### Locating the pressure at which Cu (fcc) reaches the wanted volume per atom

Task for Cu (fcc): tune the pressure until the volume per atom hits 10.56 Å³, within 0.01 Å³. All runs use LDA in Quantum ESPRESSO 7.5. We can run the calculations only at 0, 1.5, 3 and 6 GPa.

Starting point 0 GPa. Result: 10.86 Å³. The current value is too high. Because pressure lowers the volume per atom, the search continues with 3 GPa and gets 10.71 Å³. The linear estimate from the last two runs points to 6.0 GPa. We run at 6 GPa, the closest setting we have, and get 10.56 Å³. The result falls within the tolerance, and the search ends.